The task is to find the share of Si replaced by In at which NiPtSi2 (Pmn2_1) has a distance to the site's neighbours of 2.834 Å, to within 0.020 Å. Calculations with PET-MAD-S 1.6, run in UPET, are used for this. Runs can be carried out at 0, 6.25, 12.5 and 25 %, and at no other setting.

Starting at 12.5 %, the calculation gives 2.699 Å.
This is too low. One run does not show which direction to take, so a second run is made at 6.25 %, giving 2.675 Å.
The result moved in the wrong direction. A run at 25 %, on the other side, gives 2.822 Å.
This is within the tolerance, so the search ends.